For Al2SbAs (R3m), I want the share of As replaced by P that puts the volume per atom at 26.017 Å³, within 0.070 Å³. The runs use PBEsol in VASP. My calculations cover 0, 25, 50, 75 and 100 % and nothing else.

I start at 25 %, which gives 25.680 Å³.

The value is too low. With only one run the direction is unknown, so I try 75 % next, which gives 24.973 Å³.

A linear estimate gives about 1 %. The nearest setting to that is 0 %, where the result is 26.041 Å³.

This is within the tolerance, so I stopped after three runs.